## Finding the strain along [100] under uniaxial stress at which PdPt3Si4 (Pm) reaches a target mean nearest-neighbour distance

The mean nearest-neighbour distance of PdPt3Si4 (Pm) is to reach 2.4300 Å, within 0.0007 Å, by a suitable choice of strain along [100] under uniaxial stress. Calculations with PBEsol in VASP find it. The search is restricted to -1.5, -0.75, 0, +0.75 and +1.5 %, since no other settings can be run.

The first run, at 0 %, gives 2.4231 Å.

With the value too low and given that stretching a crystal usually moves its atoms apart, the search moves to +1.5 %. Result: 2.4301 Å.

Close enough to 2.4300 Å, within the tolerance. Done.

Exactly 2.4300 Å would lie at about +1.479 %, by interpolation between the runs.